Crystals that contain silver selected by their longitudinal speed of sound

Using PET-OMat-S in UPET 0.3.1, we calculate the longitudinal speed of sound of 10 crystals that contain silver one at a time until one reaches 4.88 km/s, within 0.07 km/s.

For every candidate, the mean atomic mass is known in advance and is given in the following table.

```
candidate	structure	mean atomic mass (u)
Ag2PtIr	P4/mmm	150.76
Ag2RhIr	P3m1	127.72
CuAgAu2Sn2	Immm	133.80
YAl3Ag2	P6/mmm	64.27
Nb5Ag3	C2/m	98.52
Ti2Al5Ag	P2	42.31
Co2NiAg	P4mm	71.11
TiGa2Ag	P4/mmm	73.80
Co3Ag	Pmmm	71.17
Ga3Ag2	P-3m1	84.98
```

For crystals that contain silver, earlier results indicate that the longitudinal speed of sound is mostly lower where the mean atomic mass is higher. This relation helps in choosing which candidate to try.

The search starts with TiGa2Ag, whose longitudinal speed of sound is found to be 4.74 km/s. Since the value is too low, we move to a crystal with a lower mean atomic mass, namely YAl3Ag2 at 64.27 u. Its result is 4.99 km/s. A straight line through the last two results puts the target at a mean atomic mass of about 68.46 u. Among the remaining candidates, Co2NiAg comes nearest, at 71.11 u, and it gives 4.91 km/s. That crystal meets the target within the tolerance, so the search concludes here, having taken three runs.